Using PET-OMat-S in UPET 0.3.1, we went through 9 crystals of two elements one candidate at a time, looking for one with a maximum zone-centre phonon frequency without LO shift of 145.4 cm⁻¹, within 4.0 cm⁻¹. For reference, the table below lists the volume per atom of each candidate, taken from earlier calculations.

| candidate | volume per atom (Å³) |
|---|---|
| NaBr (rock salt) | 27.50 |
| Fe2Pd (P-3m1) | 13.33 |
| VP2 (P6/mmm) | 13.03 |
| ThRh2 (P6_3/mmc) | 19.28 |
| Ag3Pd (I4/mmm) | 17.07 |
| Cu3Mo2 (P4/nmm) | 13.44 |
| Ti3Mo4 (C2/m) | 15.93 |
| CoMo2 (fluorite) | 15.69 |
| CoCu (Cmme) | 11.44 |

We are guided by earlier results for crystals of two elements, in which a larger volume per atom mostly came with a lower maximum zone-centre phonon frequency without LO shift.

1. The search starts with Cu3Mo2, which gives 250.5 cm⁻¹.
2. Since the value is too high, the next candidate should have a larger volume per atom. We chose ThRh2, with 19.28 Å³, and found 143.9 cm⁻¹.

This is close enough to 145.4 cm⁻¹ to satisfy the tolerance, and we take this crystal as the result.